**Crystals that contain beryllium with a desired bulk modulus**

This search identifies, among 10 crystals that contain beryllium, a crystal whose bulk modulus equals 146.2 GPa within 5.0 GPa, calculating one candidate at a time (PBE, VASP). Earlier calculations give the volume per atom of each candidate:

```
candidate,structure,volume per atom (Å³)
TiBeCo2,Heusler,10.874
ZnBe3TeSe2S,Cm,19.385
NaBeAs,half-Heusler,16.704
Zn2Be2TeSe3,Pmm2,21.707
Be2Cd2TeSe3,Pmm2,24.399
ZnBeS2,P-4m2,17.189
BePd,CsCl type,11.318
Be2HgTe2S,P3m1,23.959
MgBeSe2,P6_3mc,21.954
BeSiAs2,I-42d,19.358
```

Earlier results for crystals that contain beryllium show that a larger volume per atom mostly goes with a lower bulk modulus, which guides the choice.

The calculation begins with MgBeSe2 and yields 55.2 GPa. The result falls short of the target. Next is BePd, with a smaller volume per atom of 11.318 Å³, which yields 175.6 GPa. The value is too high. NaBeAs, with a larger volume per atom (16.704 Å³), gives 56.3 GPa. The search ends without a match. The results so far and the guiding rule place the wanted volume per atom between 11.318 Å³ and 16.704 Å³, but no untried candidate falls in this interval. The closest result is that of BePd, at 175.6 GPa.